Here we go through 12 crystals that contain bismuth, calculating the volume per atom of one at a time with SevenNet-l3i5 in SevenNet 0.13.0, until one reaches 18.904 Å³ within 0.900 Å³.

The mean atomic mass is already known for every candidate and is listed below.

```
candidate                  mean atomic mass (u)
Pd3Bi2O2 (R-3m)                             110
K2Pb3Bi (R-3m)                              151
GdBi (rock salt)                            183
Au3PtSn2Bi2 (P3m1)                          180
NiBiO3 (cubic perovskite)                    63
DyPdBi (half-Heusler)                       159
LaAl2BiO6 (P4_2/mcm)                         50
SrCaMg4Bi4 (P2/m)                           106
BiVO4 (I4_1/a)                               54
YNiBi (half-Heusler)                        119
YCd4BiO4 (P4/mmm)                            81
SrCuBiO3 (Cmcm)                              68
```

Earlier work on crystals that contain bismuth shows that their volumes per atom mostly grow with their mean atomic masses, so the mean atomic mass of a candidate is a fair guide to its volume per atom.

The search begins with GdBi. Its calculated volume per atom is 32.885 Å³. Since the value is too high, we move to SrCaMg4Bi4, which has a lower mean atomic mass (106 u). The result is 31.869 Å³. Too high, so we pick a lower mean atomic mass. For LaAl2BiO6, with 50 u, we get 11.062 Å³. A straight line through the last two points reaches the target at a mean atomic mass near 71 u. The best match left is SrCuBiO3, with a mean atomic mass of 68 u, which gives 16.168 Å³. A linear estimate from the last two results places the target near a mean atomic mass of 78 u. The closest remaining candidate is YCd4BiO4, with 81 u. It gives 19.365 Å³. This is the crystal we were after, which ends the search after five runs.